For Mg2CdHgTe4 (P3m1), we vary the thickness of a film with (11-20) faces until the band gap matches 2.356 eV within 0.040 eV. All runs use HSE06 in the unnamed plane-wave code. The available settings are limited to 4.6, 6.9, 9.2 and 11.4 Å.

The first run, at 4.6 Å, gives 3.002 eV.

The result at the extreme setting exceeds the target, which leaves settings on a single side. Of these, 9.2 Å is the next to run, and it returns 2.355 eV. This lies within the tolerance of the target, and the search ends here.